## A target shear modulus among crystals that contain chlorine

We're looking through 11 crystals that contain chlorine for a shear modulus of 21.09 GPa, with a tolerance of 0.50 GPa. The shear modulus of each candidate is calculated with PET-OMAD-S+D3(BJ) in UPET 0.3.1 as we go.

Here is the volume per atom for every candidate, taken from earlier calculations:

| candidate | structure | volume per atom (Å³) |
|---|---|---|
| Cu4BrCl3 | P-43m | 18.604 |
| SrCl2 | fluorite | 26.496 |
| CaCl2 | fluorite | 23.352 |
| HfSnCl8 | P-1 | 25.338 |
| BaCl2 | fluorite | 30.651 |
| K4I2BrCl | P2_1/m | 35.063 |
| Mg4AsCl5 | P-62m | 23.904 |
| Zn2PCl | P3m1 | 20.816 |
| Be2BrCl3 | Cm | 21.807 |
| ZrTiN2Cl2 | P2/m | 15.154 |
| CsRbSn2Cl6 | P4/mmm | 32.113 |

Because earlier results for crystals that contain chlorine show a larger volume per atom mostly paired with a lower shear modulus, the volume per atom guides which candidate to try.

Starting with BaCl2, we get a shear modulus of 7.98 GPa. This undershoots. The search turns to Cu4BrCl3, whose volume per atom is smaller at 18.604 Å³. The result is 8.46 GPa. Below the target. Next is ZrTiN2Cl2, whose volume per atom is smaller at 15.154 Å³, giving 27.33 GPa. So this is where the search ends up after three runs. From the results so far and the rule we used to steer it, the crystal we want should have a volume per atom between 15.154 Å³ and 18.604 Å³, with 21.09 GPa as the goal. None of the candidates we haven't tried yet falls inside that range. The closest result was for ZrTiN2Cl2, at 27.33 GPa.